# Search among crystals of space group I-4m2 that contain lead for a specified density of states near the Fermi level

Which of 11 crystals of space group I-4m2 that contain lead has a density of states near the Fermi level of 0.50 states/eV per atom, within 0.02 states/eV per atom? To answer this, candidates are calculated one after another using PBE in VASP 6.6.1. For each candidate, the mean atomic mass is available in advance, as follows.

```
candidate   mean atomic mass (u)
Ge3SnPb2                  125.17
GePb                      139.91
GePb3C2                   119.71
MgTa2PbN4                  81.18
SnPb                      162.95
GaPb                      138.46
SiPb                      117.64
TiAg2PbO4                  66.85
Sr2MnRePb4                155.65
SrZnPdPb2                 134.76
Ge5SnPb4                  131.07
```

The choice is guided by earlier results for crystals of space group I-4m2 that contain lead, in which a higher mean atomic mass usually accompanies a higher density of states near the Fermi level. The first candidate is MgTa2PbN4, whose density of states near the Fermi level comes out at 0.42 states/eV per atom. With the value below the target, a candidate with a higher mean atomic mass is needed, and SiPb (117.64 u) gives 0.49 states/eV per atom. This meets the target of 0.50 states/eV per atom to within tolerance, and the search among the crystals ends.